Crystals of four elements screened for a prescribed formation energy

From a set of 13 crystals of four elements, a crystal with a formation energy of -2.546 eV/atom, allowing a deviation of 0.090 eV/atom, is to be found. Each candidate is calculated individually in VASP at the PBEsol level.

The following table gives the known mean atomic mass of every candidate.

```json
[
  {"candidate": "Y2ScInN4", "structure": "Cm", "mean atomic mass (u)": 49.20},
  {"candidate": "Ti2Ta3V2C7", "structure": "R-3m", "mean atomic mass (u)": 58.90},
  {"candidate": "Cr3WMo2N6", "structure": "Cm", "mean atomic mass (u)": 51.31},
  {"candidate": "Ta5CrC3N3", "structure": "Imm2", "mean atomic mass (u)": 86.23},
  {"candidate": "YAlInP3", "structure": "I4mm", "mean atomic mass (u)": 53.94},
  {"candidate": "Ti4CoNiRh2", "structure": "P4/mmm", "mean atomic mass (u)": 64.36},
  {"candidate": "Zr2NbSnO8", "structure": "Amm2", "mean atomic mass (u)": 43.50},
  {"candidate": "KYTiO4", "structure": "P4/nmm", "mean atomic mass (u)": 34.27},
  {"candidate": "Cs2HfPCl", "structure": "P-6m2", "mean atomic mass (u)": 102.15},
  {"candidate": "Sc7Ga5Ge6O30", "structure": "P1", "mean atomic mass (u)": 32.90},
  {"candidate": "LaCdCuPd", "structure": "F-43m", "mean atomic mass (u)": 105.32},
  {"candidate": "Al2CoNi4Si3", "structure": "Amm2", "mean atomic mass (u)": 43.19},
  {"candidate": "SrLi2Nb2S7", "structure": "I4/mmm", "mean atomic mass (u)": 42.64}
]
```

In earlier results for crystals of four elements, the formation energy is mostly higher when the mean atomic mass is higher. The selection of candidates is based on this.

1. The calculation of Ta5CrC3N3 is carried out first and gives -0.685 eV/atom.
2. This result is above the target, so a crystal with a lower mean atomic mass is taken next: SrLi2Nb2S7, whose mean atomic mass is 42.64 u. It gives -1.124 eV/atom.
3. The last result exceeds the target. A candidate with a lower mean atomic mass is therefore calculated: Sc7Ga5Ge6O30 (32.90 u), which yields -2.485 eV/atom.

The search ends here, since this crystal reaches the target of -2.546 eV/atom within the tolerance after three runs.